At which biaxial strain in the (0001) plane does the density of SnBi2S6 (R3) come to 5.397 g/cm³, within 0.010 g/cm³? Calculations with PBE+D3(BJ) in VASP answer this. Runs can only be set up at the following settings: -1, 0, +1 and +2 %.

The search begins at 0 %, which gives 5.325 g/cm³. So far the result is too low, and it is known that stretching a crystal usually lowers its density. The search therefore continues with -1 % and obtains 5.399 g/cm³. Since this is within the tolerance, no further runs are needed. In total the search took two runs. An interpolated setting for exactly 5.397 g/cm³ would be about -0.97 %.